The question addressed here is which of 13 crystals that contain zirconium has a volume per atom of 8.2 Å³, within 0.4 Å³. The volume per atom is calculated for one candidate at a time with PET-OMat-S in UPET. The table below gives the mean atomic mass, known in advance, for every candidate.

| candidate | mean atomic mass (u) |
|---|---|
| ZrV2H4 (I4_1/a) | 28.2 |
| ZrZn2 (cubic Laves) | 74.0 |
| ZrRuWN3 (P-6) | 69.7 |
| Zr3VO8 (Immm) | 37.7 |
| Zr3Hf4IrSi8 (Pm) | 87.8 |
| ZrHfW4 (F-43m) | 167.5 |
| ZrHf3Se8 (P2/m) | 104.9 |
| ZrTiNb2B8 (Cmmm) | 34.3 |
| ZrHfGeN (R3m) | 89.1 |
| Zr2HfNbO8 (R-3m) | 48.5 |
| Zr3HfN4 (P-3m1) | 63.5 |
| ZrSiS (P4/nmm) | 50.5 |
| ZrVCo6Ge5 (P-6m2) | 66.1 |

In crystals that contain zirconium, a higher mean atomic mass has usually been associated with a larger volume per atom. This observation, limited to crystals that contain zirconium, guides the order in which candidates are examined.

The search begins with ZrRuWN3, for which the calculation gives 11.6 Å³.

The value lies above the target. The next candidate is therefore Zr3VO8, with a lower mean atomic mass of 37.7 u, and its calculation yields 12.4 Å³.

The result for Zr3VO8 moved away from the target, contrary to the rule of thumb, which shows that the mean atomic mass does not determine the outcome alone. The search continues nonetheless. As the result is too high, ZrV2H4 is chosen next, its mean atomic mass of 28.2 u being lower. It produces 8.4 Å³.

Accordingly, this is the crystal sought, and no further candidates need to be examined.